Biaxial strain in the plane normal to [001] as a means of setting the volume per atom of RbCl (CsCl type)

The aim here is to find the biaxial strain in the plane normal to [001] for which RbCl (CsCl type) has a volume per atom of 29.29 Å³, within 0.02 Å³, using PBEsol calculations in the unnamed code. Runs are limited to -2.19, -0.13, 0 and +1.7 %, and no intermediate settings are available.

A first calculation is made at 0 % and gives 29.36 Å³. So far the value is too high. It is known that stretching a crystal usually gives it more volume. The search therefore moves to -2.19 %, which gives 28.34 Å³. From the last two runs, a linear estimate puts the target at roughly -0.15 %. The run at -0.13 %, the nearest available setting, gives 29.30 Å³. This lies within the tolerance, and the search is complete after three runs in total.